This section determines the biaxial strain in the (11-20) plane that brings the mean nearest-neighbour distance of ZnS (R3m) to 2.3676 Å, to within 0.0020 Å, using PET-OMat-S as implemented in UPET. Calculations are available only at the settings -1.5, 0, +1.5 and +3 %.

The initial run is made at 0 % and gives 2.3586 Å. It is established that stretching a crystal usually moves its atoms apart. Since the value so far is too low, the search moved to +3 %, where the calculation gave 2.3781 Å. A straight line through the last two runs reaches the target at about +1.4 %. The nearest available setting is +1.5 %, which gives 2.3682 Å. That result is within the tolerance, and the search is complete after three runs.